Finding the pressure that gives VMoN2 (P4/mmm) a chosen mean nearest-neighbour distance

In this example, the question is at which pressure the mean nearest-neighbour distance of VMoN2 (P4/mmm) reaches 2.079 Å, within 0.001 Å. To answer it, we run calculations with PBEsol in VASP. In this tutorial, the only settings we can run are 0, 3, 6 and 9 GPa.

Starting at 0 GPa, the result is 2.092 Å. So far the value is too high. Since pressure usually brings the atoms closer together, the next setting should lie on the side this points to, so we try 6 GPa. It gives 2.080 Å. That is within the tolerance of the target, so the search is finished.